For Si7Ge (R3), the biaxial strain in the (0001) plane is varied until the mean nearest-neighbour distance comes to 2.337 Å, within 0.001 Å. The calculations use Tersoff in LAMMPS 22 Jul 2025. Only the settings 0, +0.8, +1.6 and +2.4 % are available for runs.

Run 1, at 0 %: 2.329 Å.

Stretching a crystal usually moves its atoms apart. With the value too low, +0.8 % is the next setting, and it yields 2.333 Å.

From the last two runs, a linear estimate gives roughly +1.60 %. The closest setting that can be used is +1.6 %. It yields 2.337 Å.

This is within the tolerance, and the search ends after three runs.